### Pt2Si (P-62m): setting density by biaxial strain in the (0001) plane

Target for Pt2Si (P-62m): density of 16.178 g/cm³, tolerance 0.020 g/cm³. The setting varied is biaxial strain in the (0001) plane. Calculations use PBEsol in VASP 6.6.1. We can compute at -2.4, -1.2, 0, +1.2 and +2.4 %, and at no setting in between.

Run 1: 0 %, result 16.111 g/cm³.

As stretching a crystal usually lowers its density, a value that is too low calls for a step toward -1.2 %. That run gives 16.183 g/cm³.

That meets the target of 16.178 g/cm³ within tolerance. Search closed after two runs.

An interpolation puts exactly 16.178 g/cm³ at roughly -1.12 %.